Search over pressure for the target mean nearest-neighbour distance of MgPbSeS (R3m)

This search looks for the pressure at which the mean nearest-neighbour distance of MgPbSeS (R3m) comes to 2.60 Å, within 0.01 Å, using RPBE in SIESTA. For this question, the workflow performs runs at 0, 2, 4 and 6 GPa and at no intermediate setting.

The first run, at 4 GPa, gives 2.57 Å.

Because pressure usually brings the atoms closer together, a result that is too low points to 0 GPa as the next setting. That run gives 2.64 Å.

From a linear estimate on the last two points, the target lies at about 2.3 GPa. The run at the nearest setting, 2 GPa, gives 2.60 Å.

The target of 2.60 Å is met within the tolerance, so no further run is needed.